The target is a lattice parameter a of 5.494 Å for SiSe2 (Ibam), within 0.020 Å. I varied the share of Se replaced by S and calculated each setting with PBE+D3(BJ) in the unnamed code. The runs are limited to 0, 25, 50, 75 and 100 %.

I started at 25 %. That gives 5.708 Å.

That lies above the target. A second run at 0 % was needed to find the direction. It gives 5.859 Å.

A straight line through the last two runs reaches the target at about 60 %. The nearest available setting is 50 %, which gives 5.591 Å.

Drawing a straight line through the last two points puts the target near 68 %. The nearest setting I can use is 75 %. It gives 5.481 Å.

That is close enough to the target of 5.494 Å, and I stopped there.